**Finding a target substitution energy among nitrogen-doped crystals**

The question is which of 16 nitrogen-doped crystals comes within 0.3 eV of a substitution energy of 3.7 eV. Calculations with PBE in VASP check one candidate at a time.

The change in volume per atom of each candidate is known from earlier calculations and appears below.

```
candidate,crystal structure,defect,change in volume (%)
MgZn3O4,P3m1,"N-doped, cell of 32 atoms",0.12
Zn2SeS,P6_3mc,"N-doped, cell of 32 atoms",-3.18
Si3Sn2C5,P3m1,"N-doped, cell of 30 atoms",-0.19
Si,diamond,"N-doped, cell of 54 atoms",-2.18
YTaC2,R-3m,"N-doped, cell of 28 atoms",-0.41
MgZnO2,R-3m,"N-doped, cell of 32 atoms",0.39
TaNbO5,Pmn2_1,"N-doped, cell of 28 atoms",0.42
TiAl3C3,P6_3/mmc,"N-doped, cell of 42 atoms",-0.07
TaAlPb2O6,P4/mmm,"N-doped, cell of 30 atoms",0.31
ZrHf2C3,Immm,"N-doped, cell of 30 atoms",-0.43
ZnS,wurtzite,"N-doped, cell of 36 atoms",-2.88
Si3Ge,R-3m,"N-doped, cell of 32 atoms",-3.94
ZnCr2O4,I4_1/amd,"N-doped, cell of 28 atoms",-0.35
MgAl2O4,R3m,"N-doped, cell of 28 atoms",0.97
HfSnO4,Cmmm,"N-doped, cell of 24 atoms",0.76
MgZn5O6,P3m1,"N-doped, cell of 48 atoms",0.41
```

Earlier results for nitrogen-doped crystals show a trend: the changes in volume per atom and substitution energies mostly rise together. This trend steers the choice of the next candidate.

The search begins with N-doped TaAlPb2O6, whose substitution energy is 5.0 eV.

That is too high, so the next candidate has a smaller change in volume per atom: N-doped ZrHf2C3, at -0.43 %. It gives -2.1 eV.

A linear estimate points to a change in volume per atom of roughly 0.17 %. The closest remaining candidate is N-doped MgZn3O4, with 0.12 %. It yields 4.8 eV.

A straight line through the last two results puts the target at a change in volume per atom of about 0.03 %. Of the remaining candidates, N-doped TiAl3C3 comes closest (-0.07 %) and gives -1.3 eV.

The search ends without a match. The results so far and the search rule place the wanted crystal at a change in volume per atom between -0.07 % and 0.12 %, but no untried candidate falls in that range. The closest result is that of N-doped MgZn3O4, at 4.8 eV.